Search log for Mg2Si (antifluorite): which strain along [001] under uniaxial stress gives a mean nearest-neighbour distance of 2.7658 Å, with a tolerance of 0.0020 Å? Each point is a PET-OMat-S calculation in UPET 0.3.1. Only -3, -1.5, 0, +1.5 and +3 % are available as settings for the runs.

The search starts at 0 %, which gives 2.7567 Å. Current result is too low, and stretching a crystal usually moves its atoms apart. That points to +1.5 %, which comes out at 2.7654 Å. Close enough to 2.7658 Å. Done after two runs.